Selection of a crystal by density of states near the Fermi level from crystals that contain germanium

Which of 11 crystals that contain germanium has a density of states near the Fermi level of 0.19 states/eV per atom, within 0.01 states/eV per atom? The density of states near the Fermi level is calculated with HSEsol in the unnamed plane-wave code, one candidate at a time. Earlier calculations give the volume per atom of each candidate:

```
candidate              volume per atom (Å³)
Ti2NbSi4Ge2 (C222)                   14.333
Ti2TaSi4Ge2 (C222)                   14.313
W6Si2Ge (P-62m)                      14.517
PtSiGe (half-Heusler)                16.517
Cu3Ge (P6_3/mmc)                     12.278
NiGe (Pnma)                          12.790
Ta6Si2Ge (P-62m)                     16.143
Mo6Si2Ge (P-62m)                     14.350
Ti2VSi4Ge2 (C222)                    13.645
Ti6Si2Ge (P-62m)                     15.321
Ti2MoSi4Ge2 (C222)                   13.882
```

For crystals that contain germanium, earlier results link a larger volume per atom to a higher density of states near the Fermi level in most cases. Candidates are chosen with this in mind.

Run 1: Ti2VSi4Ge2, with a density of states near the Fermi level of 0.26 states/eV per atom.

The result exceeds the target. Next comes NiGe, whose volume per atom is smaller at 12.790 Å³. Result: 0.19 states/eV per atom.

This crystal is the one sought, and the search stops after two runs.